The target is a band gap of 4.22 eV, within 0.09 eV, among 13 crystals that contain sulfur. The band gap is obtained for one candidate at a time from B3PW91 calculations in VASP. Prior to these calculations, all structures were relaxed with r2SCAN+D3(BJ).

For all candidates, the mean atomic mass is available beforehand. The values are as follows.

```json
[
  {"candidate": "WS2", "structure": "R3m", "mean atomic mass (u)": 82.65},
  {"candidate": "SnSeS", "structure": "Pc", "mean atomic mass (u)": 76.58},
  {"candidate": "SiS2", "structure": "CdI2 type", "mean atomic mass (u)": 30.74},
  {"candidate": "GeSnSe2S2", "structure": "P1", "mean atomic mass (u)": 68.90},
  {"candidate": "GeSn3Se4S4", "structure": "P1", "mean atomic mass (u)": 72.74},
  {"candidate": "ZrHf4S10", "structure": "C2/m", "mean atomic mass (u)": 75.05},
  {"candidate": "Si2Te3S", "structure": "P1", "mean atomic mass (u)": 78.50},
  {"candidate": "GeSeS", "structure": "Pc", "mean atomic mass (u)": 61.22},
  {"candidate": "Ge3SnSe4S4", "structure": "P1", "mean atomic mass (u)": 65.06},
  {"candidate": "SiTeS", "structure": "Ima2", "mean atomic mass (u)": 62.58},
  {"candidate": "BeS", "structure": "P-3m1", "mean atomic mass (u)": 20.54},
  {"candidate": "WSeS", "structure": "Cm", "mean atomic mass (u)": 98.29},
  {"candidate": "Si4TeS7", "structure": "P1", "mean atomic mass (u)": 38.70}
]
```

Within crystals that contain sulfur, earlier results show a smaller band gap mostly accompanying a higher mean atomic mass, which guides the selection.

Starting with Si2Te3S, the calculation gives a band gap of 1.94 eV.

Since the value is too low, a candidate with a lower mean atomic mass follows, namely BeS with 20.54 u. The calculation gives 4.94 eV.

A straight line through the last two results puts the target at a mean atomic mass of about 34.45 u. Of the remaining candidates, SiS2 (CdI2 type) comes nearest (30.74 u), and it gives 2.64 eV.

After three runs, no crystal satisfying the criterion has been found. The results obtained and the rule that directed the search indicate a mean atomic mass in the range from 20.54 u to 30.74 u for the wanted crystal. No candidate that has not yet been tried lies in this range. The nearest value recorded is 4.94 eV, for BeS.